The task is to find, among 9 crystals of space group R-3m, one with an elastic constant C12 of 16.67 GPa to within 2.00 GPa. I run PET-MAD-S 1.6+D3(BJ) in UPET 0.3.1 for one candidate after another.

From earlier calculations I already have the mean nearest-neighbour distance for every candidate:

```
candidate   mean nearest-neighbour distance (Å)
La2SeCl2F2                                2.692
BaSr3F8                                   2.501
Sb2Te3                                    3.025
NaSbF4                                    2.272
SrCaI2F2                                  2.785
BP                                        1.862
YSc3Al4N8                                 2.109
LiAsBr4                                   2.721
AgHF2                                     1.461
```

Earlier results for crystals of space group R-3m show that those with a larger mean nearest-neighbour distance mostly have a smaller value of elastic constant C12. I use this to choose the next candidate.

For BP, the first candidate, the elastic constant C12 comes out as 68.79 GPa. That is too high, so I take a crystal with a larger mean nearest-neighbour distance next: LiAsBr4, whose mean nearest-neighbour distance is 2.721 Å. It gives 23.36 GPa. Drawing a straight line through the last two points, I expect the target near a mean nearest-neighbour distance of 2.847 Å. I take SrCaI2F2, at 2.785 Å the nearest one left, and get 18.06 GPa. This is the crystal I was looking for, so the search ends here.